Sought is the one among 14 crystals of the Cu3Au type whose formation energy equals 0.1111 eV/atom within 0.0200 eV/atom. Each candidate is calculated in turn with TPSS using VASP 6.6.1. Earlier calculations give the following values of volume per atom for the candidates.

| candidate | volume per atom (Å³) |
|---|---|
| TiIr3 | 14.35 |
| VRu3 | 13.47 |
| Ti3Zn | 15.64 |
| AgMo3 | 15.71 |
| TiAg3 | 17.44 |
| Al3Ag | 16.55 |
| Al3In | 18.65 |
| ZnHg3 | 21.54 |
| VAu3 | 17.05 |
| VRh3 | 13.47 |
| AgPt3 | 15.61 |
| FeNi3 | 10.75 |
| MnNi3 | 10.97 |
| NbRu3 | 14.63 |

Guiding the choice is a trend seen in earlier results for crystals of the Cu3Au type: a larger volume per atom mostly goes with a higher formation energy. Starting with VRu3, the calculation gives -0.0740 eV/atom. This is too low, so a crystal with a larger volume per atom comes next: AgPt3, whose volume per atom is 15.61 Å³. It gives 0.0181 eV/atom. Linear estimate from the last two results: a volume per atom of about 17.77 Å³. Nearest among those left is TiAg3 with 17.44 Å³. Its result is 0.2164 eV/atom. Next is Al3Ag, with a volume per atom of 16.55 Å³, closest among the remaining candidates to the estimate of 16.47 Å³ from a straight line through the last two results. It gives 0.0434 eV/atom. According to a straight line through the last two results, the target corresponds to a volume per atom near 16.90 Å³. VAu3, whose volume per atom of 17.05 Å³ is closest among those left, yields 0.0959 eV/atom. Since the result falls within the tolerance of the target, this crystal is the answer and the search ends.